Using PBE in CP2K 2026.2, we look for the shear strain between [001] and [010] that brings the mean nearest-neighbour distance of TiVGe2 (Pmm2) to 2.6550 Å, with a tolerance of 0.0010 Å. The available settings are limited to 0, +0.75, +1.5 and +2.25 %.

The first calculation is done at 0 %. It comes out at 2.6636 Å. The first run already used a setting at one end of the range, and its result came out too high. That leaves only the settings on one side, so the next run uses +0.75 %, which gives 2.6550 Å. The result is close enough to the target, so we are done after two runs.